The aim here is a volume per atom of 12.65 Å³ for MgMnF4 (Cmmm), accurate to 0.01 Å³, and the setting to vary is the strain along [010] under uniaxial stress. All runs use PBE in GPAW 26.7.0. We should keep in mind that runs can only be made at the following settings: 0, +1, +2 and +3 %.

At +3 %, the starting point, the result is 12.82 Å³. The value so far is too high. Since stretching a crystal usually gives it more volume, the next setting should lie on the side this indicates, and so we take +2 %, which gives 12.73 Å³. Treating the last two runs as lying on a straight line, the target falls at about +1.1 %. At +1 %, the nearest available setting, we find 12.65 Å³. This result is within the tolerance, so the search is finished.